For TiC (rock salt), we search for the share of Ti replaced by Hf that gives a mean nearest-neighbour distance of 2.3223 Å, within 0.0080 Å, using SevenNet-0 as implemented in SevenNet. We compute this quantity only at 0, 33.3, 66.7 and 100 %.

The search begins at 0 %, which yields 2.1676 Å. The search starts at one end of the range, where the value turns out too low. The remaining settings all lie on one side, and the run with 33.3 % returns 2.1917 Å. Moving further, to 66.7 %, gives 2.2596 Å, as the previous step went the right way but stopped short of the target. A straight line through the last two runs reaches the target at about 98 %. The nearest available setting, 100 %, gives 2.3251 Å. This result lies within the tolerance, and the search ends.